The task is to find, among 13 crystals that contain oxygen, a crystal with a refractive index of 1.876 within 0.030. We calculate one candidate after another with PBEsol, using VASP. The following table shows the band gap of the candidates, which earlier calculations provide.

| candidate | band gap (eV) |
|---|---|
| Li2GaInO4 (P2/m) | 2.81 |
| ScTaO4 (P-1) | 3.38 |
| Mg2ZnO3 (Immm) | 2.79 |
| NaClO4 (P4_2/nmc) | 5.08 |
| ZnSiO3 (Pnma) | 3.73 |
| CsLaMoO5 (P4/nmm) | 3.06 |
| Ca2BiSbO6 (C2/m) | 2.18 |
| BaMgC2O6 (R-3m) | 3.99 |
| ZrHf2TiO8 (I-42m) | 3.35 |
| Al2Cu3RhO6 (C2/m) | 1.63 |
| Si2GeSnO8 (C2/m) | 2.53 |
| Ca3ZrTi2O9 (P-3m1) | 2.26 |
| NaNbO3 (Cmcm) | 1.79 |

For crystals that contain oxygen, earlier results link a larger band gap to a lower refractive index in most cases, and this guides the choice. Our first calculation treats Mg2ZnO3 and gives a refractive index of 1.947. This is above the target, so we pick a crystal with a larger band gap next: CsLaMoO5, with a band gap of 3.06 eV. It gives 1.896. That is close enough to 1.876, and the search ends with this crystal.